Which of the crystals of space group P3m1 that contain ruthenium comes closest to the wanted density

Among 11 crystals of space group P3m1 that contain ruthenium, one is sought whose density equals 5.826 g/cm³ to within 0.300 g/cm³. Candidates are calculated one by one with PET-MAD-S 1.6 in UPET.

Listed below is the mean atomic mass, already available, for each candidate.

```
candidate  mean atomic mass (u)
Ru2Mo2P3C                 62.37
Ru2Mo2CN3                 56.01
CoPtRuSi6                 58.18
AgPtRu2                  126.27
TiAgIrRu                 112.26
Ru2MoCN2                  56.35
Ru3SiGe4                  77.73
AgIrRuMo                 124.28
CuPtIrRu                 137.98
RuWC2                     77.23
Ti2AlRu                   55.95
```

Previous results for crystals of space group P3m1 that contain ruthenium relate the two properties. Those with a higher mean atomic mass mostly have a higher density, and this directs the choice.

CoPtRuSi6 is calculated first and gives a density of 6.688 g/cm³.

The value lies above the target. Next comes Ti2AlRu, which has a lower mean atomic mass, namely 55.95 u, and gives 5.839 g/cm³.

This crystal fulfils the condition. The search ends after two runs.